Target: a mean nearest-neighbour distance of 2.0319 Å for Cd3TeO6 (P2_1/c), to within 0.0004 Å, by varying the biaxial strain in the (010) plane. Calculations were done with PET-MAD-S 1.6 in UPET. Calculations can only be run at the following settings: -3, -1.5, 0, +1.5 and +3 %.

The run at -3 % comes out at 2.0238 Å. Stretching a crystal usually moves its atoms apart, as is well established. With the value too low, the search moves to -1.5 % and obtains 2.0294 Å. That step went the right way but not far enough, so we moved on to 0 %, which gives 2.0317 Å. This is close enough to 2.0319 Å, and the search ends after three runs.